# Selecting from crystals that contain indium by effective electron mass

Runs with r2SCAN in the unnamed plane-wave code are used to find a crystal with an effective electron mass of 0.11 mₑ, within 0.01 mₑ. There are 13 crystals that contain indium to choose from, and they are calculated one at a time.

The band gap of each candidate is known from earlier calculations. The table lists these values.

| candidate | band gap (eV) |
|---|---|
| ScAlIn2O6 (C2/m) | 2.21 |
| In6SbAsP4 (C222) | 0.47 |
| ScInB2O6 (R-3) | 4.83 |
| In4AsP3 (R3m) | 0.68 |
| Sc2InN3 (I4/mmm) | 0.93 |
| AlIn6Sb7 (R3) | 0.30 |
| In3AsP2 (I-4m2) | 0.68 |
| AlInSbAs (P3m1) | 0.35 |
| Ga4InP5 (R3m) | 1.52 |
| InPO4 (I4_1/amd) | 3.97 |
| GaIn6P7 (R3) | 1.16 |
| GaIn5P6 (P3m1) | 0.84 |
| AlGaInSb3 (Cm) | 0.69 |

Within crystals that contain indium, the effective electron mass is mostly larger where the band gap is larger. This rule from earlier results directs the search.

Candidate 1 is AlIn6Sb7, with an effective electron mass of 0.02 mₑ.

The value is below the target. The next candidate should have a larger band gap. Sc2InN3 has 0.93 eV, and it gives 0.34 mₑ.

A straight line through the last two results puts the target at a band gap of about 0.48 eV. Among the remaining candidates, In6SbAsP4 comes nearest, at 0.47 eV. It gives 0.04 mₑ.

The target is higher than this. A larger band gap is needed. GaIn5P6, with 0.84 eV, yields 0.11 mₑ.

This is within the tolerance. This crystal is the one sought.